**Screening crystals that contain phosphorus for a chosen value of density**

I want to find which of 13 crystals that contain phosphorus has a density of 3.365 g/cm³, within 0.100 g/cm³. I calculate the density one candidate at a time with CHGNet 0.3.0 in the chgnet package.

Below are the candidates with their known mean atomic mass.

```
candidate           mean atomic mass (u)
Ga2AsP (R3m)                        61.3
Zn2GeSnP4 (I-4)                     55.7
Zr2CoP (P2_1/m)                     68.1
Al3InAs2P2 (Amm2)                   50.9
Ga5As2P3 (C2)                       59.1
ZrMoP (P-62m)                       72.7
FeP (Pnma)                          43.4
AlInAsP (Pmm2)                      61.9
AlInP2 (Pmc2_1)                     50.9
Li2MgPbP2O8 (P-3)                   31.1
AlGa2InP4 (Pm)                      50.6
Al2GaB3P3N3 (P31m)                  24.3
In2AsP (P-4m2)                      83.9
```

Among crystals that contain phosphorus, a higher mean atomic mass has mostly gone with a higher density in earlier results, so I let that guide which candidate to try.

1. The first candidate is FeP, and its density comes out as 6.350 g/cm³.
2. Too high, so I move to a lower mean atomic mass and pick Al2GaB3P3N3 (24.3 u). The result is 3.325 g/cm³.

So this is the one, found after two runs.